Search over biaxial strain in its plane for a target mean nearest-neighbour distance of NbWS4 (single layer)

Target: a mean nearest-neighbour distance of 2.4342 Å (within 0.0010 Å) for NbWS4 (single layer). The biaxial strain in its plane is varied and each setting is calculated with PBE in GPAW. The entries for this crystal cover 0, +0.8, +1.6 and +2.4 % and no other settings.

The first run, at +1.6 %, gives 2.4419 Å.

So far the value is too high. It is known that stretching a crystal usually moves its atoms apart. Accordingly +0.8 % is tried next and yields 2.4367 Å.

The last step went the right way but not far enough, so 0 % is next. It gives 2.4319 Å.

Between the neighbouring settings 0 % and +0.8 %, the result crosses the target of 2.4342 Å, but both values miss the tolerance. Closest is 0 %, giving 2.4319 Å. A straight line through the two results meets the target at roughly +0.38 %.